### Screening crystals of space group Cm by minimum direct gap

Question: which of 14 crystals of space group Cm reaches a minimum direct gap of 1.985 eV, within 0.070 eV? I answer it one calculation at a time, with HSE06@PBE in GPAW. All structures had been relaxed with rev-vdW-DF2 first.

I already have the mean atomic mass for each candidate. It is listed here:

```
candidate  mean atomic mass (u)
ZnCdGe2O4                  48.4
Ge3Sn5O8                   58.7
Ge4TeSeS2                  70.2
W2SeS3                     90.5
Ge3Pb5O8                   86.4
Sn7PbO8                    72.9
ZnGeO2                     42.5
AlB5P2N4                   16.6
GeSn7O8                    64.5
Ga4TeSe2S                  74.6
ZnSn7Se8                   95.5
Al2B3PN4                   17.3
ZnGe2SnO4                  49.2
MgGeSn2O4                  49.8
```

Among crystals of space group Cm, a higher mean atomic mass has mostly gone with a smaller minimum direct gap in earlier results. This guides my choice.

ZnGeO2 comes first. It gives 3.238 eV. Too high. Moving to a higher mean atomic mass, the next choice is W2SeS3 (90.5 u), which yields 1.972 eV. W2SeS3 meets the target with 1.972 eV.